At which pressure does Ca5Ga2As6 (Pbam) have a mean nearest-neighbour distance of 2.712 Å, within 0.001 Å? To be answered by MACE-MPA-0 calculations in MACE. Runs are available only at 0, 0.5, 1 and 2 GPa.

Initial setting 0 GPa, result 2.714 Å. The result is too high, and pressure usually brings the atoms closer together. That points to 0.5 GPa, which was run next and gives 2.707 Å. Neither 0 GPa nor 0.5 GPa gives a value within tolerance, although the target of 2.712 Å lies between the two results and no setting exists between them. 0 GPa is nearer, at 2.714 Å. Interpolated setting for the target: about 0.14 GPa.